Task: find which of 8 crystals that contain magnesium has a minimum direct gap of 1.787 eV, within 0.070 eV. The minimum direct gap is calculated for one candidate at a time with PBEsol in VASP. Starting point: mean nearest-neighbour distance per candidate, from earlier calculations.

| candidate | mean nearest-neighbour distance (Å) |
|---|---|
| Mg2Zn2CdO5 (Imm2) | 2.00 |
| MgCdTe2 (P-4m2) | 2.79 |
| MgGe2O5 (P-1) | 1.82 |
| MgTiAl2O6 (R-3) | 1.87 |
| MgPbSe2 (R-3m) | 2.84 |
| Mg5ZnS6 (P4/mmm) | 2.55 |
| Mg2HgTe2Se (Imm2) | 2.70 |
| Mg2GeSnO6 (C2/m) | 1.99 |

Earlier results for crystals that contain magnesium show that those with a larger mean nearest-neighbour distance mostly have a smaller minimum direct gap. This guides the choice of candidates.

First candidate: MgTiAl2O6. Calculated minimum direct gap: 3.387 eV. The value exceeds the target. Next is Mg5ZnS6, which has a larger mean nearest-neighbour distance (2.55 Å). Result: 1.773 eV. This crystal meets the target, and no further candidates need to be checked.